## Pressure as a means of setting the lattice parameter a of Sr2CrN3 (P-1)

For Sr2CrN3 (P-1), the question is which pressure brings the lattice parameter a to 5.441 Å, within 0.010 Å. This is answered by calculations with r2SCAN in VASP 6.6.1. Runs are limited to 0, 3, 6 and 12 GPa, and no intermediate settings are available.

A first calculation is made at 6 GPa and gives 5.565 Å.

Physically, pressure usually shortens the lattice parameters. As the value so far is too high, the next run was made with 12 GPa, which yields 5.445 Å. The result is within the tolerance of the target value, so no further runs are needed.